Among 11 crystals that contain niobium, the task is to find one with a density of states near the Fermi level of 0.471 states/eV per atom, within 0.050 states/eV per atom. The density of states near the Fermi level is calculated with PBE+SOC in FLEUR MaX-R8.1, one candidate at a time. All calculations used structures that had been relaxed beforehand with PBEsol. For each candidate, the mean atomic mass is already known and is given in the following table.

```
candidate,structure,mean atomic mass (u)
NbW2,I4/mmm,153.53
NbRe2,I4/mmm,155.11
TiNb2,CdI2 type,77.89
NbAl3,I4/mmm,43.46
NbAl,P-3m1,59.94
TaNb3,P4/mmm,114.92
NbMo2,I4/mmm,94.94
NbN,WC type,53.46
HfNbCN,P4/mmm,74.35
HfNbC2,R-3m,73.85
TaNbC2,P-3m1,74.47
```

For crystals that contain niobium, earlier results indicate that the density of states near the Fermi level is mostly higher where the mean atomic mass is higher. The choice of candidates follows this trend.

1. Starting with NbAl3, the calculated density of states near the Fermi level is 0.131 states/eV per atom.
2. That is too low. A candidate with a higher mean atomic mass is needed, so HfNbCN (74.35 u) comes next and gives 0.355 states/eV per atom.
3. A linear estimate from the last two results places the target near a mean atomic mass of 90.35 u. The closest remaining candidate is NbMo2 (94.94 u), which gives 0.498 states/eV per atom.

That value is close enough to 0.471 states/eV per atom, so this crystal is the one sought, found after three runs.